At which strain along [001] under uniaxial stress does TiSi (Cmmm) have a mean nearest-neighbour distance of 2.587 Å, within 0.001 Å? To be answered by LDA calculations in GPAW 26.7.0. Runs are available only at -3, -2, -1 and 0 %.

At 0 %: 2.605 Å.

Because stretching a crystal usually moves its atoms apart, a value that is too high calls for a step toward -1 %. Run at -1 %: 2.596 Å.

A line through the last two results gives about -2.0 %. Nearest setting is -2 %, result 2.587 Å.

That meets the tolerance. No further runs needed.